Screening crystals that contain carbon by shear modulus

The task is to find which of 9 crystals that contain carbon has a shear modulus of 156.29 GPa, within 6.00 GPa. The shear modulus is calculated for one candidate at a time, with PET-OMAD-S in UPET.

The formation energy of every candidate is known from earlier calculations. It is listed below.

```
candidate   structure  formation energy (eV/atom)
W2Si3C5           R3m                        0.12
Ge4Sn5PbC2         C2                        0.50
SrB2C2         I4/mcm                       -0.31
Ti2VCN2        I4/mmm                       -1.47
TaSi2Ge2C          Cm                        0.29
NbW2CN2          P3m1                       -0.57
TiNbC2          P-6m2                       -0.54
Zr3HfC4         Pm-3m                       -0.95
Ti3TaC4         Pm-3m                       -0.93
```

The candidates are crystals that contain carbon. For such crystals that contain carbon, earlier results link a higher formation energy with a lower shear modulus in most cases. The choice relies on this link.

1. The first candidate is SrB2C2. Its shear modulus comes out at 94.00 GPa.
2. The value falls short. A lower formation energy should help. Zr3HfC4 has -0.95 eV/atom and gives 143.14 GPa.
3. Too low. The next pick is Ti2VCN2, whose formation energy is lower, at -1.47 eV/atom. The result is 177.00 GPa.

After three runs, the search stops. The wanted crystal should have a formation energy from -1.47 eV/atom to -0.95 eV/atom. That follows from the results and the rule used so far. No candidate left to try lies in this interval. The closest result is that of Zr3HfC4, with 143.14 GPa.